Picking one of the crystals of space group R-3 to match a Debye temperature

Question: which of 13 crystals of space group R-3 has a Debye temperature of 421.43 K, within 10.00 K? Debye temperature was calculated one candidate at a time with PBE in the unnamed code.

The table lists the volume per atom for each candidate, from previous calculations.

```
candidate  volume per atom (Å³)
LiNbO3                   11.478
MgTiO3                   10.522
Al3GaO6                   9.590
NaNbO3                   13.287
Li2NbBiO6                11.570
Li2TaAsO6                 9.863
Li2TaSbO6                10.799
GaInS3                   20.767
KSbO3                    16.117
HfCoO3                   11.711
Li2NbSbO6                10.806
MnCoO3                    9.567
Sc3GaO6                  11.957
```

Earlier results for crystals of space group R-3 show that those with a larger volume per atom mostly have a lower Debye temperature. That guides the choice here.

The calculated Debye temperature of Sc3GaO6, the first candidate, is 608.32 K. Too high, so next a crystal with a larger volume per atom: NaNbO3 (13.287 Å³), which gives 426.03 K. That is close enough to 421.43 K to be within the tolerance, so this crystal is the one sought.